A target mean nearest-neighbour distance among crystals of space group F-43m

Among 11 crystals of space group F-43m, which has a mean nearest-neighbour distance of 2.9974 Å? We accept a deviation of 0.0400 Å. The mean nearest-neighbour distance comes from r2SCAN+SOC calculations in the unnamed code, one candidate at a time. The candidates and their known mean atomic mass are as follows.

```
candidate  mean atomic mass (u)
LiInAuSn                    109
K2GaBO4                      28
Li2AgBi                      83
LiScAuSn                     92
TaNb5                       108
InCu2Ag                      87
K2InBO4                      33
TiAl2Ru                      51
Al6GaBP8                     31
Na2CdGe                      58
Li2AuBi                     105
```

In crystals of space group F-43m, a higher mean atomic mass tends to come with a larger mean nearest-neighbour distance. Earlier results show this, and it steers the next pick. First comes K2GaBO4, with a result of 1.9273 Å. That is too low. So we take a crystal with a higher mean atomic mass: LiInAuSn, at 109 u. It gives 2.9765 Å. The target was 2.9974 Å, and this crystal meets it. We stop after two runs.